### Finding the pressure that gives ZnS (wurtzite) a set band gap

The question is which pressure brings the band gap of ZnS (wurtzite) to 2.12 eV, within 0.02 eV. Each run uses LDA in CP2K. The search is limited to runs at 0, 2.5, 5 and 10 GPa.

At 5 GPa, the result is 2.36 eV. One run cannot tell which way lowers the value. A run at 0 GPa gives 2.12 eV. That meets the target of 2.12 eV within tolerance. The search stops here, after two runs.